### Ionisation energy among films with (11-20) faces

The target is an ionisation energy of 5.99 eV, within 0.05 eV, among 11 films with (11-20) faces. Each candidate is calculated in turn with PBE, using GPAW 26.7.0. The crystal structures had been relaxed with PBEsol before these calculations.

From earlier calculations, the band gap of every candidate is already known:

\begin{tabular}{lrrr}
\hline
candidate & crystal structure & film & band gap (eV) \\
\hline
HgZnTe2(11-20) & R3m & 6.7 Å & 1.2 \\
Zn2AsI(11-20) & P3m1 & 8.3 Å & 1.6 \\
LiAg2BrCl2(11-20) & P3m1 & 7.7 Å & 2.2 \\
InAlN2(11-20) & R3m & 6.6 Å & 1.1 \\
Ga2AsN(11-20) & R3m & 5.4 Å & 0.4 \\
Y2ScGaN4(11-20) & – & 8 Å, Ga at the surface & 1.4 \\
ZnHgS2(11-20) & P3m1 & 5.9 Å & 1.9 \\
RbKCl2(11-20) & R-3m & 11.3 Å & 4.1 \\
LiNbO3(11-20) & R-3 & 10.4 Å & 3.7 \\
LiScTe2(11-20) & R3m & 4.6 Å & 1.7 \\
AlBN2(11-20) & R3m & 8.5 Å & 2.4 \\
\hline
\end{tabular}

Among films with (11-20) faces, a larger band gap has mostly gone with a higher ionisation energy in earlier results, and the search uses this to choose.

Starting with InAlN2(11-20) gives 5.28 eV.

The value is below the target. A candidate with a larger band gap, ZnHgS2(11-20) at 1.9 eV, gives 5.98 eV.

Here the crystal that was looked for is found, and no further candidates are needed.